Finding a set band gap among crystals that contain sulfur

Aim: find which of 12 crystals that contain sulfur has a band gap of 0.41 eV, within 0.10 eV. The band gap is calculated with mBJ in VASP 6.6.1, one candidate at a time. The structures used here come from a relaxation with PBEsol. That step came first. Each candidate's mean atomic mass is already available:

| candidate | structure | mean atomic mass (u) |
|---|---|---|
| Zn3Te2S | C222 | 81 |
| Mg2SeS | R-3m | 40 |
| Ag3AuS2 | Ibam | 97 |
| Rb2S | P6_3/mmc | 68 |
| Li4H4SeSO10 | P1 | 15 |
| LiFeS2O8 | C2/m | 21 |
| Zn6Cd2Se3S5 | P3m1 | 63 |
| Mg2ZnCdS4 | R-3m | 44 |
| KCrAs2S7 | C2 | 42 |
| Sr2TiSnS6 | P-3m1 | 53 |
| Tl2S | P6_3/mmc | 147 |
| CsK3Se2S4 | Cm | 54 |

Earlier data on crystals that contain sulfur: mean atomic mass and band gap mostly move in opposite directions. So a higher mean atomic mass points to a smaller band gap. This guides the selection. Start with CsK3Se2S4. The run gives 1.96 eV. Too high. So the next candidate has a higher mean atomic mass. This is Zn3Te2S, at 81 u. Result: 2.33 eV. The result for Zn3Te2S moved away from the target. This goes against the rule of thumb. So the mean atomic mass is not all that counts. The search goes on. Because the result was too high, the search turned to a higher mean atomic mass. Ag3AuS2, with a mean atomic mass of 97 u, gave 0.54 eV. The last result is too high, so the search moves to a higher mean atomic mass. Tl2S (147 u) gives 0.39 eV. It meets the target of 0.41 eV within the tolerance. The search stops after four runs.